Calculations with PET-OMat-S in UPET are carried out at several values of the pressure until the lattice parameter c of LiHf2InO6 (Pmm2) lies within 0.040 Å of 4.968 Å. The available runs are limited to the settings 0, 3, 6 and 12 GPa.

A first run at 0 GPa gives 5.084 Å.

It is known that pressure usually shortens the lattice parameters. With the current value too high, the appropriate next setting is therefore 6 GPa, giving 4.873 Å.

From the last two runs, a linear estimate puts the target at about 3.3 GPa. At 3 GPa, the nearest setting to this, the result is 4.967 Å.

The setting 3 GPa gives 4.967 Å, which meets the target. In all, three runs were needed.

The following table gives every run, in the sequence in which it was performed.

| pressure (GPa) | c (Å) |
|---|---|
| 0 | 5.084 |
| 6 | 4.873 |
| 3 | 4.967 |